### Finding the biaxial strain in the (10-10) plane at which KLaO2 (R-3m) reaches a target mean nearest-neighbour distance

The goal is a mean nearest-neighbour distance of 2.5114 Å for KLaO2 (R-3m), within 0.0005 Å, by adjusting the biaxial strain in the (10-10) plane. The runs below were done with LDA in VASP 6.6.1. Of all the settings one might want, only 0, +1.2, +2.4 and +3.6 % can actually be computed.

Starting at 0 %, the calculation gives 2.5169 Å. The first run used a setting at one end of the range, and its value came out too high. That leaves only the settings on one side, so the next run uses +1.2 %. It gives 2.5144 Å. Fitting a straight line to the last two runs gives roughly +2.6 %. Taking the nearest available setting, +2.4 %, the result is 2.5112 Å. This result is close enough to 2.5114 Å, and the search ends after three runs.

For reference, the table below lists every run from above in the order they were run.

| strain (%) | mean nearest-neighbour distance (Å) |
|---|---|
| 0 | 2.5169 |
| 1.2 | 2.5144 |
| 2.4 | 2.5112 |